Target: a minimum direct gap of 4.264 eV ± 0.020 eV for Mg2SiO4 (I4/mmm). Runs with PBE in SIESTA vary the pressure until the target is met. Runs are possible only at 0, 2.5, 5 and 10 GPa.

Starting at 0 GPa, the calculation returns 4.156 eV.

The first run uses the setting at one end of the range and gives a value that is too low. Only settings on one side remain, so 5 GPa comes next. It gives 4.394 eV.

The linear estimate from the last two runs is about 2.3 GPa. We run at 2.5 GPa, the closest available setting, and get 4.277 eV.

This lies within the tolerance, so the search ends after three runs.